## A target band gap among crystals that contain tin

This search looks for a crystal with a band gap of 1.6 eV, within 0.1 eV, among 12 crystals that contain tin. The band gap is calculated with HSE06@PBE in GPAW, one candidate at a time. The crystal structures were relaxed beforehand with r2SCAN+rVV10. The search uses the known mean atomic mass of each candidate, given below.

```
candidate   structure  mean atomic mass (u)
GeSn3Se4           Pm                    93
PtSnSe2S2          Pm                    89
SnPbTe2          Amm2                   145
Sn2TeSe        P2_1/m                   111
SnSe             Cmcm                    99
PtSn2Se3S3         Cm                    85
ZnGeSn2O4          Pm                    55
Ba2GeSnF8        P4mm                    51
GeSnTeS           R3m                    88
GeSn3O4            Cm                    62
SnSe             Pnma                    99
PbSnS2           Amm2                    98
```

For crystals that contain tin, earlier results show a trend. Where the mean atomic mass is higher, the band gap is mostly smaller. The choice of candidates follows this trend.

The first candidate is PbSnS2. Its band gap comes out as 1.0 eV. The value is too low. PtSn2Se3S3 is calculated next, because its mean atomic mass of 85 u is lower. The result is 1.6 eV. This is the crystal the search was looking for. It was found after two runs.